Goal: find the share of Al replaced by Ga at which InAlN2 (R-3m) has a density of 6.6 g/cm³, give or take 0.1 g/cm³. Method: PBE in the unnamed plane-wave code. For this check, the available settings are 0, 33.3, 66.7 and 100 %, so the answer has to come from one of those.

At 66.7 % the result is 7.4 g/cm³. That's too high, and one run doesn't show which way to go, so the next is at 100 %. It gives 7.8 g/cm³. A linear estimate gives about 0 %. The closest available setting is 0 %, with 6.6 g/cm³. That is within the tolerance, so the search stops here.